Among 11 crystals that contain germanium, one with a minimum direct gap of 1.42 eV, within 0.08 eV, is sought. The minimum direct gap is obtained with LDA in SIESTA, one candidate per run. The crystal structures were relaxed with PBE before these calculations.

The mean atomic mass is already known for every candidate and is listed below.

| candidate | structure | mean atomic mass (u) |
|---|---|---|
| GeSnO4 | I4_1/a | 43 |
| Zn2GeSnN4 | Pc | 47 |
| Sr2TiGeO6 | Fm-3m | 39 |
| Sc2GeTe2S2 | I-4m2 | 69 |
| HfGe2SnO8 | I-4m2 | 48 |
| Ga2Ge2O7 | C2/c | 36 |
| HfGeO4 | Cmmm | 53 |
| TiGeO4 | P-4m2 | 31 |
| Si2GeN4 | R3m | 26 |
| HfSi2GeO8 | I-4m2 | 36 |
| HfTiGe2O8 | I-4m2 | 42 |

The candidates are crystals that contain germanium. For such crystals that contain germanium, earlier results link a higher mean atomic mass with a smaller minimum direct gap in most cases. The choice relies on this link.

For the first candidate, Ga2Ge2O7, the minimum direct gap comes out as 2.25 eV.

The value exceeds the target, so the search moves to a higher mean atomic mass. HfGe2SnO8, at 48 u, gives 1.79 eV.

Fitting a straight line to the last two points gives a target mean atomic mass near 58 u. HfGeO4, with 53 u, is the nearest candidate left and gives 1.24 eV.

The search ends without a match. Judging from the results so far and the rule guiding the search, the wanted crystal should have a mean atomic mass between 48 u and 53 u, but none of the remaining candidates falls in that range. The closest result was that of HfGeO4, at 1.24 eV.